The question here is which of 11 crystals that contain niobium has a volume per atom of 8.8 Å³, within 0.6 Å³. We calculate the volume per atom one candidate at a time, with PBE in VASP. For every candidate the mean atomic mass is known in advance, as shown here.

| candidate | mean atomic mass (u) |
|---|---|
| Hf2Nb (cubic Laves) | 150.0 |
| Lu3NbF (Pm-3m) | 127.4 |
| NbB3 (Cu3Au type) | 31.3 |
| NbC2 (Pn-3m) | 39.0 |
| LuNb2Br3 (P6/mmm) | 100.1 |
| Mg3NbO2 (P6/mmm) | 33.0 |
| NbH8 (I4/mmm) | 11.2 |
| Nb3Sn (Cu3Au type) | 99.4 |
| Li4NbBeP3 (P-43m) | 24.7 |
| NbRh (Pmma) | 97.9 |
| Nb2MoTe6 (P1) | 116.4 |

Earlier results for crystals that contain niobium show that those with a higher mean atomic mass mostly have a larger volume per atom. This guides which candidate to try next. The first candidate is Mg3NbO2, and its volume per atom comes out at 19.5 Å³. Too high, so we pick a candidate with a lower mean atomic mass. NbH8 has 11.2 u and gives 8.4 Å³. This crystal meets the target within the tolerance. The search took two runs in total.